Here the target is a mean nearest-neighbour distance of 2.4218 Å for Si6Ge9Sn (P3m1), within 0.0020 Å, and the quantity we vary is the biaxial strain in the (0001) plane. Calculations are done with PBE in GPAW 26.7.0. Keep in mind that calculations are available only at -2.4, -1.2, 0, +1.2 and +2.4 %, so the answer has to be one of these settings.

The calculation at 0 % comes out at 2.4500 Å. So far the result is too high. Recall that stretching a crystal usually moves its atoms apart. Following that, we try -1.2 % next and obtain 2.4377 Å. A linear estimate from the last two points puts the target near -2.8 %. We take the closest setting, -2.4 %, and obtain 2.4220 Å. That is within the tolerance, which ends the search after three runs.